Which of 13 crystals that contain selenium has a Debye temperature of 236 K, within 8 K? The Debye temperature is computed one candidate at a time with PET-OMat-S in UPET. Each candidate's volume per atom, from earlier calculations:

```
candidate      structure  volume per atom (Å³)
Zn3Cd3TeSe3S2       P31m                26.384
CrSe2O6           P2_1/c                15.267
WSeO6               P2_1                13.591
Be4CdSe3S2         I-4m2                18.179
Mg5Hg3Se4S4          R3m                26.399
Mg3Zn2CdSe6         P3m1                26.317
ScTlSe2             R-3m                26.576
MgGa2Se4           I-42m                26.110
MgZnCd2Se4           I-4                27.449
MgZnCd2Se4            P1                27.511
Pb7Se3S4             R3m                28.305
Zr3Te2Se            Cmcm                22.874
Cd6Te3Se2S          P31m                32.366
```

The choice uses a trend from earlier results for crystals that contain selenium: where the volume per atom is larger, the Debye temperature is mostly lower. The first candidate is Pb7Se3S4, with a Debye temperature of 196 K. As the value fell short of the target, MgGa2Se4, whose volume per atom is smaller at 26.110 Å³, was calculated next and gave 236 K. So this one matches 236 K, and the search ends here.